We seek the biaxial strain in the (11-20) plane that brings the band gap of YGaN2 (P3m1) to 2.159 eV. The tolerance is 0.007 eV. Calculations use mBJ in VASP 6.6.1. The structures come from an earlier relaxation with PBEsol. Calculations are available only at -2.25, -1.5, -0.75 and 0 %.

The first run, at 0 %, gives 2.244 eV.

The search began at an end of the available settings. That result exceeds the target. The next candidate is -1.5 %, on the only side left. It yields 2.162 eV. The tolerance is met, and the search ends here.